Selecting one of the crystals that contain nitrogen by density

The aim was to find, among 10 crystals that contain nitrogen, one whose density is 2.684 g/cm³ to within 0.200 g/cm³. I used PET-OMAD-S+D3(BJ) in UPET and calculated one candidate at a time.

The mean atomic mass of each candidate is already known and is listed below.

<table>
<tr><th>candidate</th><th>mean atomic mass (u)</th></tr>
<tr><td>Y2Al3BN6 (Cm)</td><td>29.47</td></tr>
<tr><td>MgSnN2 (P3m1)</td><td>42.76</td></tr>
<tr><td>ZrNCl (R-3m)</td><td>46.89</td></tr>
<tr><td>MgSnN2 (R3m)</td><td>42.76</td></tr>
<tr><td>NaNO3 (R-3c)</td><td>17.00</td></tr>
<tr><td>ZrSi5N8 (Pm)</td><td>24.55</td></tr>
<tr><td>Zr3Si3N8 (C2)</td><td>33.57</td></tr>
<tr><td>ScB5N6 (P-62m)</td><td>15.25</td></tr>
<tr><td>GaN (rock salt)</td><td>41.87</td></tr>
<tr><td>GaN (NiAs type)</td><td>41.87</td></tr>
</table>

For crystals that contain nitrogen, earlier results indicate that a higher mean atomic mass mostly goes with a higher density, and I chose the candidates with this in mind.

I started with GaN (NiAs type), which gives 7.357 g/cm³. That is too high, so I turned next to a crystal with a lower mean atomic mass: ScB5N6, whose mean atomic mass is 15.25 u. It gives 2.747 g/cm³. This crystal is the one I was looking for.